Finding the biaxial strain in the (001) plane at which Ni2SiGe (Pmm2) has the desired mean nearest-neighbour distance

For Ni2SiGe (Pmm2), the biaxial strain in the (001) plane is sought at which the mean nearest-neighbour distance equals 2.3712 Å to within 0.0020 Å. The calculations use PET-OMat-S in UPET. Runs may be made at -1, 0, +1 and +2 %. No other settings are possible.

At +2 %, the first calculation yields 2.3388 Å. The first value, obtained at the extreme setting, falls short of the target. Only one side is left open, and the next run, with 0 %, gives 2.3600 Å. From a straight line through the last two points, about −1.1 % is expected to meet the target. The nearest setting is −1 %, and it gives 2.3724 Å. The target is 2.3712 Å, and this result falls within the tolerance. The search ends after three runs.

A summary of the runs, in the sequence in which they were made, is given below.

| strain (%) | mean nearest-neighbour distance (Å) |
|---|---|
| 2 | 2.3388 |
| 0 | 2.3600 |
| −1 | 2.3724 |